Calculations with PBE+D3(BJ) in GPAW determine which biaxial strain in the (0001) plane brings the density of Sn3Se2S4 (P-3m1) to 5.100 g/cm³, within 0.008 g/cm³. The available settings are restricted to -1.5, -0.75, 0, +0.75 and +1.5 %.

A first calculation at 0 % gives 5.060 g/cm³. The current value is too low. Since stretching a crystal usually lowers its density, the next run moves to -1.5 %, which gives 5.142 g/cm³. Fitting a straight line to the last two results puts the target near -0.73 %. The run is made at -0.75 %, the nearest available setting, and gives 5.098 g/cm³. That lies within the tolerance, so no further run is needed. Total: three runs.